At which share of Zn replaced by Cd does the lattice parameter a of Zn4SeS3 (Cm) come to 14.62 Å, within 0.05 Å? Calculations with Stillinger-Weber, run in LAMMPS, are used to answer this. Runs are restricted to the settings 0, 25, 50, 75 and 100 %.

The search begins at 100 %, which gives 15.39 Å. An extreme setting was used first and produced a result above the target. Only one side of the range is left to search. 50 % gave 14.80 Å.

The last two runs, joined by a straight line, point to about 35 %. At 25 %, the nearest available, 14.63 Å is obtained. The target is reached within the tolerance, and the search is stopped.